Calculations at the PBEsol level in VASP 6.6.1 were used to locate the pressure at which Na2S (antifluorite) attains a volume per atom of 21.5 Å³, to within 0.2 Å³. Runs can be carried out only at 0, 2, 4 and 8 GPa, with no intermediate settings.

At 0 GPa, the initial run returns 22.8 Å³.

So far the value is too high. It is known that pressure lowers the volume per atom, and the search therefore continues with 2 GPa, for which we obtain 21.5 Å³. Since this is within the tolerance, the search is complete after two runs.